The aim is to find the biaxial strain in the (0001) plane at which the in-plane stress of ZnS (P6_3mc) reaches -3.110 GPa, to within 0.200 GPa. Calculations with Stillinger-Weber in LAMMPS 22 Jul 2025 are used for this. Only the following settings can be calculated: -2, -1, +1 and +2 %.

First run: 1.884 GPa at +2 %. -1 % is chosen next because the value is too high and more stretching needs more tensile stress. It gives -1.221 GPa. The straight line through the two most recent runs meets the target at about -2.8 %. At -2 %, the nearest setting, the result is -3.067 GPa. That is close enough to -3.110 GPa, and the search finishes here.